At which biaxial strain in the (10-10) plane does GaInCu2O4 (P-3m1) reach a band gap of 0.46 eV, within 0.01 eV? PBE calculations in Quantum ESPRESSO answer this. Runs can be made at -2, -1, 0, +1 and +2 % only.

At 0 %: 0.32 eV. Too low, and one run shows no direction, so a second run follows at −2 %: 0.45 eV. This is within the tolerance of the target, so the search ends.